We search 10 crystals that contain zirconium for a minimum direct gap of 0.4 eV, within 0.1 eV, calculating one candidate at a time with r2SCAN+D3(BJ) in VASP 6.6.1. Each candidate's mean atomic mass is already available, as listed here.

| candidate | mean atomic mass (u) |
|---|---|
| ZrHf2TiSe8 (P-3m1) | 94 |
| ZrGeTe4 (Cmc2_1) | 112 |
| ZrHf2TiBr4N4 (Fmm2) | 73 |
| ZrMo2O8 (C2/m) | 37 |
| Zr3HfS8 (C2/m) | 59 |
| Zr2Hf3S10 (C2/m) | 69 |
| ZrSeS2 (Pm) | 59 |
| ZrHfSe2S2 (Cm) | 82 |
| ZrSnSe3S (P3m1) | 80 |
| ZrSeS (R3m) | 67 |

For crystals that contain zirconium, previous calculations show a trend: as the mean atomic mass rises, the minimum direct gap mostly falls. A higher mean atomic mass therefore suggests a smaller minimum direct gap. For ZrHfSe2S2, calculated first, the result is 0.9 eV. Too high. The next candidate should have a higher mean atomic mass, so we take ZrHf2TiSe8 (94 u). Its result is 0.4 eV. Its value matches the target of 0.4 eV within the tolerance, so this is the crystal the search looked for.